This memo describes a search among 10 crystals of space group R-3m that contain oxygen for a crystal whose elastic constant C44 is 25 GPa, within 3 GPa. Each candidate is calculated in turn with MACE-MPA-0 in MACE. For each candidate, the formation energy has been calculated before. These values are collected in the table below.

```
candidate	formation energy (eV/atom)
Ti2CO	-1.8795
Y2CO	-1.8244
Hf2CO	-1.8837
Zn2Ga3InO8	-1.8473
Na2Li2SO	-1.1494
Ga3InCd2O8	-1.7351
AuPO2	-0.4451
KSbO2	-1.3469
Zr2CO	-1.8447
ScIn3Cd2O8	-1.9366
```

For crystals of space group R-3m that contain oxygen, earlier results indicate that the elastic constant C44 is mostly lower where the formation energy is higher. The choice of candidates follows this trend.

The first candidate is Hf2CO, and its elastic constant C44 comes out at 93 GPa.

This is too high, so the next candidate has a higher formation energy: Na2Li2SO, whose formation energy is −1.1494 eV/atom. It gives 26 GPa.

This crystal meets the requirement, and the search ends here.